**Finding the biaxial strain in the (001) plane that gives YSc2InN4 (P2/m) its desired band gap**

Calculations with LDA, performed in Quantum ESPRESSO, are used to locate the biaxial strain in the (001) plane at which YSc2InN4 (P2/m) has a band gap of 0.61 eV, within 0.01 eV. The crystal structures used here had previously been relaxed with r2SCAN. Within this study, a crystal can be computed at 0, +1.2, +2.4 and +3.6 % only.

A first calculation at 0 % yields 0.71 eV. Since the first run already used an extreme setting and its result came out too high, there was no choice about the direction of the next step. That step was +1.2 %, with a result of 0.70 eV. That moved in the right direction, though not sufficiently. Continuing to +2.4 % yields 0.66 eV. Drawing a straight line through the last two points places the target near +3.9 %. The run is made at +3.6 %, the nearest possible setting, and returns 0.62 eV. This meets the target within the tolerance, and four runs were needed in all.